The task is to find, among 12 crystals that contain niobium, one whose density of states near the Fermi level is 0.548 states/eV per atom to within 0.030 states/eV per atom. Each candidate is calculated in turn with PBEsol in VASP 6.6.1. From earlier calculations we already know the volume per atom of every candidate. These values are collected in the following table.

| candidate | structure | volume per atom (Å³) |
|---|---|---|
| BaSrTiNbO6 | P4mm | 12.79 |
| NbAlRu2 | Heusler | 14.35 |
| ZrNbW2N4 | Pmm2 | 10.47 |
| Nb2C | P-3m1 | 13.79 |
| TiTaNb2Cu4 | P4mm | 14.57 |
| TiNbVMoSi4 | Pmm2 | 14.40 |
| NbRe3 | P4/mmm | 15.24 |
| NbHg6 | Fm-3m | 22.48 |
| BaNbAl2O6 | I-42m | 10.52 |
| Nb2Te5 | Cmmm | 34.05 |
| HfNb2Si3 | Cmmm | 15.92 |
| Ta2NbAl6 | C222 | 16.52 |

Earlier results for crystals that contain niobium show that those with a larger volume per atom mostly have a higher density of states near the Fermi level. We use this to guide the choice.

We begin with NbRe3, which gives 0.892 states/eV per atom. That is too high, so we turn to a crystal with a smaller volume per atom: ZrNbW2N4, with 10.47 Å³. It gives 0.261 states/eV per atom. A straight line through the last two results puts the target at a volume per atom of about 12.64 Å³. Of the candidates left, BaSrTiNbO6 comes nearest, with 12.79 Å³, and it gives 0.196 states/eV per atom. The result for BaSrTiNbO6 moved away from the target, against the rule of thumb. So volume per atom is not all that counts, and we carry on with the search. To bring the result up, we pick a crystal with a larger volume per atom, namely TiTaNb2Cu4 at 14.57 Å³. The calculation gives 0.796 states/eV per atom. Fitting a straight line through the last two points, we aim for a volume per atom of about 13.83 Å³. That leads us to Nb2C (13.79 Å³), which gives 0.477 states/eV per atom. We fell short, so next comes TiNbVMoSi4, whose volume per atom of 14.40 Å³ is larger. Its result is 0.546 states/eV per atom. This crystal is the one we were looking for, since its result lies within the tolerance of the target.